The question here is at which biaxial strain in the (001) plane the mean nearest-neighbour distance of Zn4HgTeSe4 (Imm2) reaches 2.483 Å, within 0.002 Å. We answer it with PET-OMAD-S calculations in UPET. Only the settings -2.4, -1.2, 0, +1.2 and +2.4 % can be computed, and the search is restricted to these values.

Our starting point is 0 %, which gives 2.490 Å.

The result so far is too high, and stretching a crystal usually moves its atoms apart. On that basis the search continues with −1.2 %, which returns 2.482 Å.

This meets the target of 2.483 Å within the tolerance, so no further runs are needed.